The goal is a mean nearest-neighbour distance of 2.7682 Å, within 0.0020 Å, for TaMo (Cmmm), and the setting we vary is the biaxial strain in the (100) plane. All runs use PBE in VASP. Runs are only possible at the following settings: 0, +0.75, +1.5 and +2.25 %.

The search begins at 0 %, where the value is 2.7647 Å. Our current value is too low. Physics points the way here: stretching a crystal usually moves its atoms apart. Following that, we moved to +0.75 % and obtained 2.7724 Å. The search ends without a setting that meets the tolerance. The target of 2.7682 Å lies between the results for the neighbouring settings 0 % and +0.75 %, but neither comes close enough. The nearer of the two is 0 %, with 2.7647 Å, and a straight line between the two results reaches the target at about +0.34 %.